**Finding a crystal with a given static permittivity among crystals that contain beryllium**

Which of 14 crystals that contain beryllium has a static permittivity of 8.16, within 0.10? The static permittivity is calculated for one candidate at a time with r2SCAN in the unnamed plane-wave code. Each candidate's band gap is already available from earlier calculations, as shown here.

```
candidate     structure  band gap (eV)
Be5CdTe6           P31m            2.4
CsBe2BO3F2          R32            6.7
Zn3Be2SeS4          R3m            2.7
BeCd3S4           I-42m            2.1
BeCd2Te3           Imm2            1.7
ZnBeS2              R3m            3.3
BeAl2SiP4         I-42m            1.6
Be4Se3O           P-43m            2.1
Li2BeSnS4           I-4            3.0
Zn2BeSe2S          P3m1            2.5
Be4SeS3           P-43m            3.1
Mg4BeCdTe6           Cm            2.8
MgBe2As2          P-3m1            0.9
BeTe        zinc blende            2.4
```

The choice follows a trend from earlier results for crystals that contain beryllium: where the band gap is larger, the static permittivity is mostly lower.

The first candidate is Zn3Be2SeS4, with a static permittivity of 8.41. To bring the value down, the next choice has a larger band gap: Li2BeSnS4, with 3.0 eV, giving 7.47. The last result is below the target, so Mg4BeCdTe6 follows, whose band gap of 2.8 eV is smaller. It yields 8.08. With this result, the crystal fits the target of 8.16, and no further candidates are needed. The search took three runs.